## Selection of a crystal with a prescribed longitudinal speed of sound from crystals of space group P-62m

This record addresses the following question: which of 14 crystals of space group P-62m has a longitudinal speed of sound of 6.529 km/s, within 0.100 km/s? The longitudinal speed of sound is calculated for one candidate at a time with PBEsol in VASP. Each candidate's volume per atom has already been calculated. The values are given in the table below.

```
candidate    volume per atom (Å³)
InPd5                      15.269
TiTaSi                     15.387
SrSb                       35.977
NiRu2                      12.448
TaPdSi                     14.805
Pt2Si                      14.370
Na5Mg                      32.421
SrP                        27.525
SrAs                       29.955
CaCuP                      16.838
Zr3Al3Cu2Rh                16.491
Ta5NbN6                    11.236
Mg2Ge                      19.802
Mg4AsBr3Cl2                26.316
```

The search draws on a tendency seen in earlier results for crystals of space group P-62m, where those with a larger volume per atom mostly have a lower longitudinal speed of sound. For Mg2Ge, the first crystal calculated, the longitudinal speed of sound is 5.460 km/s. This result is too low. A crystal with a smaller volume per atom is therefore next. This is Ta5NbN6, with a volume per atom of 11.236 Å³. It gives 6.637 km/s. A linear estimate from the last two results places the target near a volume per atom of 12.022 Å³. The closest remaining candidate is NiRu2, at 12.448 Å³, which yields 6.505 km/s. With this result the target of 6.529 km/s is met within the tolerance, and this crystal is therefore the answer.